Using PET-OMat-S+D3(BJ) in UPET 0.3.1, we look for the biaxial strain in the (0001) plane at which the volume per atom of WMoSe2S2 (P3m1) comes to 18.05 Å³, with a tolerance of 0.06 Å³. The calculations are possible at -2, -1, 0, +1 and +2 % and at no other setting.

The first run, at 0 %, gives 18.65 Å³. So far the result is too high. We know that stretching a crystal usually gives it more volume. This points to −2 %, which yields 18.08 Å³. The result falls within the tolerance, so no further run is needed.